The question here is which of 9 crystals of space group P-4m2 that contain molybdenum has a lattice parameter a of 4.9839 Å, within 0.0400 Å. The lattice parameter a is calculated with PBE in Quantum ESPRESSO 7.5, for one candidate at a time.

What is known in advance is the mean atomic mass of each candidate, set out below.

\begin{tabular}{lr}
\hline
candidate & mean atomic mass (u) \\
\hline
NiPd2MoGe2 & 85.5 \\
VCo2MoSi2 & 53.5 \\
TiNb2Co8Mo & 66.8 \\
PtIrMo6 & 120.4 \\
MoSiC2 & 37.0 \\
La2MoSbSe2 & 108.9 \\
Ga2Fe3Mo3C2 & 61.9 \\
Nb2Co8CuMo & 68.1 \\
TaNb2Co8Mo & 77.8 \\
\hline
\end{tabular}

For crystals of space group P-4m2 that contain molybdenum, earlier results suggest a simple guide: a higher mean atomic mass usually comes with a larger lattice parameter a. The choice of candidates follows this rule.

For the first candidate, TiNb2Co8Mo, the lattice parameter a is found to be 4.7301 Å.

As the last result is too low, we move to TaNb2Co8Mo, whose mean atomic mass is higher at 77.8 u, and obtain 4.7403 Å.

Being too low, this points towards a higher mean atomic mass. The candidate La2MoSbSe2, with a mean atomic mass of 108.9 u, gives 4.0643 Å.

That La2MoSbSe2 moves the result away from the target runs against the rule of thumb and indicates that more than the mean atomic mass is involved. The search continues from here. To raise the result, a crystal with a higher mean atomic mass is chosen, namely PtIrMo6 at 120.4 u, and it yields 4.9934 Å.

That agrees with 4.9839 Å within the tolerance, so this crystal is the one we were looking for.